## Determination of the biaxial strain in the (0001) plane that gives CaAlSiH (P3m1) a specified mean nearest-neighbour distance

The search concerns CaAlSiH (P3m1) and asks which biaxial strain in the (0001) plane brings its mean nearest-neighbour distance to 2.0901 Å, within 0.0020 Å. The answer is obtained from PBEsol calculations in ABINIT. Calculations are available only at -3, -2, -1 and 0 %.

Starting at -2 %, the calculation gives 2.0683 Å. Stretching a crystal usually moves its atoms apart, as is known. As the value so far is too low, the search continues with -1 %, which produces 2.0797 Å. The last two results, joined by a straight line, point to about -0.1 %. The nearest available setting is used, at 0 %, and gives 2.0914 Å. This lies within the tolerance, and no further runs are required.